Goal of this workflow: a lattice parameter c of 12.5424 Å (within 0.0200 Å) for ZnSnSb2 (I-42d), reached by adjusting the pressure. Each run is a PBEsol calculation in VASP 6.6.1. You can choose from 0, 1, 2 and 4 GPa. Other settings cannot be run.

The first run, at 0 GPa, gives 12.6218 Å.
Running 2 GPa next gives 12.4616 Å. This setting was chosen because the value was too high and pressure usually shortens the lattice parameters.
From the last two runs, a linear estimate lands at about 1.0 GPa. The closest setting we have is 1 GPa. There the value is 12.5390 Å.
The run at 1 GPa gives 12.5390 Å, which is close enough to 12.5424 Å. That completes the search in three runs.